The question is at which strain along [100] under uniaxial stress the volume per atom of SrO2 (I4/mmm) reaches 14.05 Å³, within 0.01 Å³. Calculations with r2SCAN+SOC in the unnamed plane-wave code answer it. Values can be obtained at -2, -1, 0, +1 and +2 %, but not in between.

The first run, at +1 %, gives 13.99 Å³.

So far the value is too low. It is known that stretching a crystal usually gives it more volume. The search therefore moves to +2 %, which gives 14.05 Å³. The result is close enough to the target. The search took two runs.